Which biaxial strain in the (100) plane puts the volume per atom of WMo (Cmme) at 16.136 Å³, within 0.030 Å³? Calculations with PBEsol in VASP settle it. Runs are only available at 0, +1, +2 and +3 %.

First run at 0 %, result 15.543 Å³.

Stretching a crystal usually gives it more volume. With the current value too low, that points to +1 %, and the run there gives 15.730 Å³.

A straight line through the last two runs reaches the target at about +3.2 %. The nearest available setting is +3 %, which gives 16.153 Å³.

That is close enough, so the search stops after three runs.